Finding a target density among crystals with the chalcopyrite structure

It is to be determined which of 12 crystals with the chalcopyrite structure reaches a density of 5.31 g/cm³, with a tolerance of 0.07 g/cm³. The calculations are run one candidate at a time in the unnamed code, with PBEsol. The mean atomic mass is already known for each candidate and is listed below.

```
candidate	mean atomic mass (u)
ZnGeP2	50
InAgSe2	95
CdSiP2	51
CdGeAs2	84
ZnSiP2	39
GaAgSe2	84
ZnGeAs2	72
AgInTe2	119
GaCuSe2	73
AgGaS2	60
ZnSnAs2	83
CuCrO2	37
```

Previous calculations on crystals with the chalcopyrite structure mostly show a higher density for those with a higher mean atomic mass. The search was guided accordingly. The search is started with ZnSiP2. Its density is found to be 3.45 g/cm³. The result is below the target. InAgSe2, whose mean atomic mass is higher (95 u), is calculated next, and 5.79 g/cm³ is obtained. With the result above the target, ZnSnAs2 is calculated next, as its mean atomic mass of 83 u is lower. This yields 5.54 g/cm³. The linear estimate from the last two results is a mean atomic mass of about 72 u. The remaining candidate nearest to that is ZnGeAs2, at 72 u, and it gave 5.34 g/cm³. The search is complete at this point. The crystal sought is this one, found after four runs.